Which of 10 crystals that contain lead has a formation energy of -0.4368 eV/atom, within 0.1000 eV/atom? The formation energy is calculated for one candidate at a time, with PBEsol in Quantum ESPRESSO. The volume per atom of each candidate is known from earlier calculations and is listed in the following table.

| candidate | structure | volume per atom (Å³) |
|---|---|---|
| ZnPbTe2 | P3m1 | 34.967 |
| CsK3Pb2O6 | Pm | 19.553 |
| SrHf2PbO6 | Amm2 | 13.779 |
| CdPbSe2 | P4/mmm | 25.387 |
| Hg3PbF8 | Pm-3m | 14.807 |
| CsPbI2Br | Pmmm | 43.805 |
| PtPbTeSe | P4/mmm | 23.920 |
| Ba3Ta2PbO9 | P-3m1 | 15.646 |
| PtPb4O6 | R-3c | 16.296 |
| PdPbO2 | Imma | 14.915 |

The choice is guided by earlier results for crystals that contain lead, which show that those with a larger volume per atom mostly have a higher formation energy.

The search opens with SrHf2PbO6. Its formation energy is -3.0560 eV/atom. Since the value lies below the target, ZnPbTe2 follows, with its larger volume per atom of 34.967 Å³. It yields -0.2342 eV/atom. The result exceeds the target. The next candidate therefore has a smaller volume per atom: CdPbSe2 (25.387 Å³), which gives -0.4520 eV/atom. The result falls within the tolerance, and the search among the crystals stops here after three runs.